We look for a crystal among 8 crystals of three elements with a formation energy of −0.84 eV/atom, to within 0.06 eV/atom. Each candidate is calculated separately, using SevenNet-l3i5+D3(BJ) in SevenNet.

Earlier calculations have already provided the volume per atom of these candidates. They are listed here.

| candidate | structure | volume per atom (Å³) |
|---|---|---|
| Al2GaBi3 | Imm2 | 32.4 |
| Zn4CdS5 | R3m | 20.6 |
| Ga3SeS2 | C2/m | 22.6 |
| CaSnO3 | cubic perovskite | 13.2 |
| VSbBr8 | P2 | 30.6 |
| MgZn3S4 | Pmc2_1 | 20.2 |
| Zn4CdSe5 | R3m | 23.8 |
| LaAlO3 | I4/mcm | 10.9 |

For crystals of three elements, earlier results suggest that the formation energy is mostly higher when the volume per atom is larger. The choice of candidates follows this trend.

We start with Ga3SeS2, which gives −0.67 eV/atom. The result is above the target. We move to a crystal with a smaller volume per atom, Zn4CdS5 at 20.6 Å³, and obtain −0.82 eV/atom. This crystal therefore meets the target of −0.84 eV/atom, and the search is complete after two runs.